For TaNbV2O10 (Pm), the strain normal to the plane depends on the biaxial strain in the (100) plane. The aim is to find the setting that gives 1.244 % within a tolerance of 0.300 %, and r2SCAN calculations in the unnamed code are used for this. It is assumed that runs are possible at -2.4, -1.2, +1.2 and +2.4 % and at no other settings.

A starting value of -2.284 % is obtained at +2.4 %.
The next setting is fixed by the observation that a crystal that is stretched in a plane usually gets thinner across it. As the present value is too low, the run is made at +1.2 %. It gives -1.050 %.
A straight-line estimate from the last two runs gives approximately -1.0 %. The nearest possible setting, -1.2 %, is taken, and a value of 1.262 % results.
This value is accepted, as it lies within the tolerance of the target.